Goal: find one of 12 crystals that contain tungsten with a formation energy of −0.6936 eV/atom, within 0.0400 eV/atom. Candidates are calculated one by one with rev-vdW-DF2 in VASP 6.6.1.

Below is the volume per atom for each candidate. These values come from earlier calculations.

```
candidate         volume per atom (Å³)
NbWSe2S2 (Pm)                    19.91
W2TeS3 (Pmn2_1)                  20.09
W2Mo2Te7S (Pm)                   24.58
TaVW2S8 (Imm2)                   18.13
PtWTe2Se2 (P2/m)                 24.25
W3MoS8 (P-6m2)                   17.90
TiWMo2S8 (Pmm2)                  18.01
WMoTe4 (Cc)                      25.58
WMoSeS3 (P3m1)                   18.54
TiWTeS3 (P3m1)                   20.11
TaNbW2Se8 (Pmm2)                 21.29
W3MoTe8 (Imm2)                   25.43
```

Among crystals that contain tungsten, a larger volume per atom mostly goes with a higher formation energy. Earlier results show this, and the search uses it.

We start with TiWTeS3. It gives −0.9165 eV/atom.

Too low. We pick a candidate with a larger volume per atom, TaNbW2Se8 (21.29 Å³). The result is −0.6853 eV/atom.

This crystal meets the target of −0.6936 eV/atom. The search ends here.